# The maximum atomic spin moment of crystals of three elements: a screening for a specified value

This search aims to identify, among 10 crystals of three elements, one whose maximum atomic spin moment equals 1.61 μB within 0.07 μB. The maximum atomic spin moment of each candidate is computed individually with BLYP in VASP 6.6.1. Prior to these calculations, the structures had been relaxed with PBEsol. The density of states near the Fermi level of each candidate is known from earlier calculations and is listed below.

```
candidate          DOS within 0.2 eV of the Fermi level (states/eV per atom)
InCo2Cu (Cm)                                                            0.95
LaMnSi2 (Cmcm)                                                          0.46
LaMn2Si2 (I4/mmm)                                                       0.62
TiFeTe4 (P2/m)                                                          0.74
MnFeF6 (R-3)                                                            0.66
Co2CuAg (Cm)                                                            0.89
Fe4CoPt5 (P4/mmm)                                                       0.74
Co3Cu3Sb2 (P-4m2)                                                       0.92
Fe3Cu3Sb2 (P-4m2)                                                       0.77
Fe2TeSe (P-6m2)                                                         0.98
```

Earlier results show a trend for crystals of three elements: those with a higher density of states near the Fermi level mostly have a smaller maximum atomic spin moment. Candidates are chosen with this in mind.

The first crystal taken up is LaMn2Si2, and its maximum atomic spin moment is found to be 1.75 μB. Since the value exceeds the target, the next candidate should have a higher density of states near the Fermi level. The calculation for MnFeF6, whose density of states near the Fermi level is 0.66 states/eV per atom, gives 3.69 μB. The result for MnFeF6 moved away from the target, contrary to the rule of thumb, which shows that the density of states near the Fermi level is not the only factor. The search continues. Because the result lies above the target, the choice falls on a crystal with a higher density of states near the Fermi level, namely Fe2TeSe (0.98 states/eV per atom). The calculated value is 1.58 μB. The crystal thus meets the target of 1.61 μB, and the search concludes.